This search looked among 12 crystals of space group P3m1 that contain copper for one with a Debye temperature of 334 K, within 6 K, calculating one candidate after another with EAM in LAMMPS.

The table below lists the known mean atomic mass of each candidate.

```
candidate  mean atomic mass (u)
TiCu                       55.7
Co10NiCu                   59.3
Co2CuAg                    72.3
TiCuAg2                    81.8
CuAgPt                    122.2
Cu3AgPt2                  114.8
AlCuAg                     66.1
CoNiCu                     60.4
TiAlCu                     46.1
Ni3CuAg2                   75.9
CoNiCu3Pt                  83.9
AlCuPt2                   120.2
```

Earlier results for crystals of space group P3m1 that contain copper showed that those with a higher mean atomic mass mostly had a lower Debye temperature. This guided the choice of candidates.

Cu3AgPt2 came first and gave a Debye temperature of 252 K. Being too low, the result pointed to a lower mean atomic mass. Co2CuAg (72.3 u) was calculated next and gave 299 K. Too low, so the search moved to a lower mean atomic mass, choosing TiCu at 55.7 u. It gave 313 K. The value was below the target. A lower mean atomic mass was needed, and TiAlCu, at 46.1 u, gave 347 K. The search ended without a match. From the results so far and the rule that guided the search, the wanted crystal was expected to have a mean atomic mass between 46.1 u and 55.7 u, but none of the untried candidates fell in that range. The closest result was that of TiAlCu, at 347 K.